Which of 14 crystals that contain antimony has an effective electron mass of 0.17 mₑ, within 0.02 mₑ? We answer this by calculating one candidate at a time with PBEsol in VASP.

For each candidate, the minimum direct gap is known from previous calculations, as listed here.

| candidate | structure | minimum direct gap (eV) |
|---|---|---|
| InSi2SbO8 | I-4m2 | 1.2 |
| Ba2SbI | P3m1 | 1.4 |
| ZnSiSbAs | I2_12_12_1 | 0.3 |
| Mg4SbNCl2 | I-4m2 | 0.6 |
| AlGa3SbAs3 | Cm | 0.3 |
| Al3InSbAs3 | Ima2 | 0.6 |
| GaCdSbS4 | I-4 | 1.3 |
| Al2GaIn2Sb5 | Imm2 | 0.3 |
| NaSbS3 | R3c | 0.4 |
| Sn2Sb2O7 | Fd-3m | 2.2 |
| CuSbS2 | P3m1 | 0.4 |
| Al5Ga2InSb2As6 | Pm | 0.6 |
| B3Sb2As | Imm2 | 1.2 |
| Li6SbAsO8 | P2 | 3.3 |

The choice is guided by earlier results for crystals that contain antimony. In those, crystals with a larger minimum direct gap mostly show a larger effective electron mass. We begin with Li6SbAsO8. Result: 0.60 mₑ. The result is above the target. We therefore choose a candidate with a smaller minimum direct gap, namely Ba2SbI (1.4 eV), and obtain 0.71 mₑ. Ba2SbI does not follow the rule of thumb: its result lies further from the target. This shows that the minimum direct gap is not all that matters. The search continues. We are above the target and go to a smaller minimum direct gap: the calculation for ZnSiSbAs, with a minimum direct gap of 0.3 eV, yields 0.04 mₑ. We are below the target and go to a larger minimum direct gap: the calculation for Mg4SbNCl2, with a minimum direct gap of 0.6 eV, yields 0.17 mₑ. This value matches the target of 0.17 mₑ, so the crystal is the one sought, and we stop here.